## Search among point defects in crystals that contain silicon for a crystal with a given maximum gap near the Fermi level

The question is which of 10 point defects in crystals that contain silicon has a maximum gap near the Fermi level of 4.223 eV, within 0.200 eV. I calculate the maximum gap near the Fermi level for one candidate at a time with PBEsol in the unnamed plane-wave code.

Before starting, I collect the known distance to the site's neighbours of each candidate from earlier calculations in a table.

| candidate | crystal structure | defect | mean distance to neighbours (Å) |
|---|---|---|---|
| Si3Ge | P3m1 | Al-doped, cell of 36 atoms | 2.43 |
| Ca3SiO | Imma | P-doped, cell of 30 atoms | 2.58 |
| CdAg2SiS4 | Pmn2_1 | Cu-doped, cell of 32 atoms | 2.29 |
| ZnCu2SiSe4 | I-4 | Ga-doped, cell of 32 atoms | 2.49 |
| Sr3Si2Sb4 | C2/c | S-doped, cell of 36 atoms | 2.24 |
| BeAg2SiS4 | I-4 | In-doped, cell of 40 atoms | 2.44 |
| CdSiP2 | I-42d | 25% Ga | 2.41 |
| ZnSiN2 | I-42d | Ga-doped, cell of 40 atoms | 1.99 |
| Si3CO8 | C2 | Al-doped, cell of 48 atoms | 1.75 |
| SiGeN2O | P2_1 | Ga-doped, cell of 30 atoms | 1.87 |

Among point defects in crystals that contain silicon, a larger distance to the site's neighbours has mostly gone with a smaller maximum gap near the Fermi level in earlier results. I let this guide my choice. I begin with Al-doped Si3CO8 and obtain a maximum gap near the Fermi level of 5.669 eV. Too high. The next candidate has a larger distance to the site's neighbours: Ga-doped ZnSiN2 (1.99 Å). The result is 3.101 eV. From a straight line through the previous two points, I expect the target at a distance to the site's neighbours of roughly 1.89 Å. I calculate Ga-doped SiGeN2O (1.87 Å), the nearest one left, and obtain 3.468 eV. Search closed without a match. From the results so far and the rule that guided the search, the wanted crystal should have a distance to the site's neighbours between 1.75 Å and 1.87 Å, but none of the untried candidates falls in that range. The closest result was that of Ga-doped SiGeN2O, at 3.468 eV.